## Screening of films that contain silicon for a wanted work function

Calculations with PBEsol in VASP 6.6.1 are made for one candidate at a time, to find which of 11 films that contain silicon has a work function of 4.543 eV within 0.030 eV. The candidates are listed below together with their mean nearest-neighbour distance, taken from earlier calculations.

| candidate | crystal structure | film | mean nearest-neighbour distance (Å) |
|---|---|---|---|
| Ni4Si3Ge(100) | – | 10 Å, Ge at the surface | 2.2883 |
| Pt2Si(101) | I4/mmm | 9.8 Å | 2.3938 |
| CaAl2Si2(11-20) | P-3m1 | 6.2 Å | 2.5772 |
| TiSi2(001) | – | 7 Å, Si at the surface | 2.4532 |
| Re2SiGe(100) | P2_1 | 4.8 Å | 2.4457 |
| CeSi(010) | Pnma | 5.8 Å | 2.6987 |
| CoNi2PtSi8(100) | – | 8 Å, Pt at the surface | 2.3060 |
| HfTa2Si6(001) | C222 | 13.3 Å | 2.5777 |
| NiPdSi2(010) | Pmn2_1 | 5.4 Å | 2.3274 |
| HfSiSe(100) | P4/nmm | 3.6 Å | 2.5101 |
| ZrHfSi2(110) | P4/mmm | 13.3 Å | 2.6299 |

Earlier results for films that contain silicon indicate that a larger mean nearest-neighbour distance mostly comes with a smaller work function, and the candidates are chosen with this in mind.

The first candidate is Re2SiGe(100), for which a work function of 4.812 eV is obtained. The result exceeds the target, and a candidate with a larger mean nearest-neighbour distance is therefore chosen, namely HfSiSe(100) (2.5101 Å). It yields 4.539 eV. For HfSiSe(100), the result of 4.539 eV meets the target of 4.543 eV. The search required two runs.